The question here is what strain along [001] under uniaxial stress brings the uniaxial stress of AlPtMo6 (Pm-3) to −4.91 GPa, within 0.80 GPa. Runs with SevenNet-0 in SevenNet 0.13.0 are used to find it. Within this data set, results can only be looked up at -2, -1, +1 and +2 %.

The first run, at −2 %, gives −8.52 GPa. We know that more stretching needs more tensile stress. With the value so far too low, the next run is placed at +1 %. It gives 3.64 GPa. From a straight line through the last two points, the target lies at about −1.1 %. The run at −1 %, which is closest to that, gives −4.42 GPa. That meets the target: at −1 %, the result is −4.42 GPa. The search took three runs.